The goal is the biaxial strain in the (001) plane at which Zr5HfAgAu2 (Fmm2) has a mean nearest-neighbour distance of 2.9443 Å, to within 0.0010 Å. Each run uses MACE-MPA-0 in MACE 0.3.16. Runs are possible only at 0, +1.5, +3 and +4.5 %.

At 0 %, the result is 2.9697 Å. The result is too high, and the first run sat at the edge of the range. So only one direction is left. Running +3 % gives 2.9491 Å. That is closer, yet still short of the target. So we continue to +4.5 % and get 2.9438 Å. This is within the tolerance. The search ends. An interpolation between runs puts exactly 2.9443 Å at about +4.36 %.